## Finding the biaxial strain in the (001) plane that gives Si2Sn3 (Cm) a target density

Which biaxial strain in the (001) plane brings the density of Si2Sn3 (Cm) to 4.926 g/cm³, give or take 0.010 g/cm³? The answer comes from r2SCAN calculations in VASP. Results are available for -3, -2, -1 and 0 %, and nowhere in between.

A first calculation at 0 % yields 4.801 g/cm³. It is known that stretching a crystal usually lowers its density. With the current value too low, the next setting is -2 %, and it gives 4.931 g/cm³. That result is close enough to 4.926 g/cm³, and the search stops after two runs.